At which strain along [001] under uniaxial stress does the volume per atom of HfSiO4 (I4_1/amd) reach 10.898 Å³, give or take 0.004 Å³? Calculations with PBEsol in GPAW can answer that. The possible settings are -1, -0.5, 0, +0.5 and +1 %. Runs at other values are not an option.

To begin with, a run at 0 % gives 10.857 Å³. The value so far is too low. Since stretching a crystal usually gives it more volume, the next setting to try is +1 %, which gives 10.900 Å³. So +1 % is the answer, giving 10.900 Å³ against a target of 10.898 Å³. It took two runs in all. Interpolated between the runs, the precise point for 10.898 Å³ lies near +0.953 %.